# A crystal with a given net spin moment per atom among films with (100) faces

Among 14 films with (100) faces, one with a net spin moment per atom of 1.803 μB (tolerance 0.070 μB) is sought. Each candidate is calculated in turn with PBEsol in Quantum ESPRESSO. Density of states near the Fermi level for each candidate, from earlier calculations:

| candidate | crystal structure | film | DOS within 0.2 eV of the Fermi level (states/eV per atom) |
|---|---|---|---|
| CaMnSi(100) | P4/nmm | 5.8 Å | 0.757 |
| NaFe2Sb2(100) | I4/mmm | 3.5 Å | 0.489 |
| CrFe4(100) | C2/m | 5.7 Å | 1.133 |
| Co2NiPt3(100) | C2/m | 19.6 Å | 1.187 |
| Ti3Nb3Se2O10(100) | – | 10 Å, Se at the surface | 0.516 |
| Ti3Nb3S2O10(100) | – | 10 Å, S at the surface | 0.519 |
| TiVO4(100) | I-4m2 | 7.5 Å | 0.403 |
| MnCuAs(100) | P4/nmm | 5.3 Å | 0.652 |
| V2SO3(100) | – | 9 Å, S at the surface | 0.435 |
| CaMnZn2(100) | P4/nmm | 6.1 Å | 0.975 |
| NbMnO4(100) | I-4m2 | 5.8 Å | 0.142 |
| SrFePdGe2(100) | I-4m2 | 4.2 Å | 0.841 |
| Fe3CoNi3(100) | Imm2 | 6.2 Å | 1.165 |
| MnFe3Co(100) | – | 11 Å, Mn at the surface | 0.930 |

Earlier results for films with (100) faces show that those with a higher density of states near the Fermi level mostly have a larger net spin moment per atom. This guides the choice.

1. The first candidate is TiVO4(100), with a net spin moment per atom of 0.119 μB.
2. Too low. Next is Fe3CoNi3(100), whose density of states near the Fermi level is higher (1.165 states/eV per atom). Result: 1.734 μB.

The result meets 1.803 μB within the tolerance, and this crystal is the one looked for.